Target: a volume per atom of 13.1 Å³, within 0.8 Å³, among 12 crystals of three elements. Candidates are computed one by one using PBE+D3(BJ) in VASP.

The mean atomic mass is already known for all candidates:

<table>
<tr><th>candidate</th><th>structure</th><th>mean atomic mass (u)</th></tr>
<tr><td>VPC2</td><td>P6_3mc</td><td>26.5</td></tr>
<tr><td>CdH2O2</td><td>Cm</td><td>29.3</td></tr>
<tr><td>B4AsN3</td><td>Imm2</td><td>20.0</td></tr>
<tr><td>Mg3CdO4</td><td>P-43m</td><td>31.2</td></tr>
<tr><td>V2SeS3</td><td>P3m1</td><td>46.2</td></tr>
<tr><td>Ga2SbAs</td><td>R3m</td><td>84.0</td></tr>
<tr><td>ZrHfO4</td><td>C2/m</td><td>55.6</td></tr>
<tr><td>Al3InAs4</td><td>Pm</td><td>61.9</td></tr>
<tr><td>Mg2AsI</td><td>R3m</td><td>62.6</td></tr>
<tr><td>CaCdI4</td><td>P2/m</td><td>110.0</td></tr>
<tr><td>ReWSe4</td><td>Cm</td><td>114.3</td></tr>
<tr><td>As2P5Cl3</td><td>Cm</td><td>41.1</td></tr>
</table>

The choice is guided by earlier results for crystals of three elements: where the mean atomic mass is higher, the volume per atom is mostly larger.

Starting with CaCdI4, the volume per atom comes out as 37.4 Å³. Since the value is too high, we pick B4AsN3 with its lower mean atomic mass (20.0 u) and obtain 10.9 Å³. From a straight line through the last two points, the mean atomic mass should be near 27.5 u. We choose VPC2, with 26.5 u, and obtain 10.3 Å³. Contrary to the rule of thumb, VPC2 moved the result away from the target. The mean atomic mass alone does not decide, and the search continues. Since the value is too low, we pick As2P5Cl3 with its higher mean atomic mass (41.1 u) and obtain 22.1 Å³. A linear estimate from the last two results points to a mean atomic mass near 30.0 u, so we take CdH2O2 (29.3 u), the nearest remaining, and get 10.1 Å³. The last two results, joined by a straight line, suggest a mean atomic mass of roughly 32.2 u. The remaining candidate nearest to it, Mg3CdO4 at 31.2 u, yields 12.9 Å³. The target, 13.1 Å³, is met within tolerance, so the search ends with this crystal after six runs.